The question is at which biaxial strain in the (110) plane the in-plane stress of GaInN2 (P-4m2) reaches -1.76 GPa, within 0.40 GPa. Calculations with PBEsol in Quantum ESPRESSO answer it. Calculations are available only at -2, -1, +1 and +2 %.

Starting at -2 %, the result is -4.04 GPa.

The result is too low, and because more stretching needs more tensile stress, the search moves to +1 %, where the value is 1.80 GPa.

A linear estimate from the last two runs puts the target near -0.8 %. The closest setting available is -1 %, which gives -1.95 GPa.

This falls within the tolerance, which concludes the search.

Each run described above appears in the table below, in the order carried out.

```
strain (%)  in-plane stress (GPa)
-2                          -4.04
1                            1.80
-1                          -1.95
```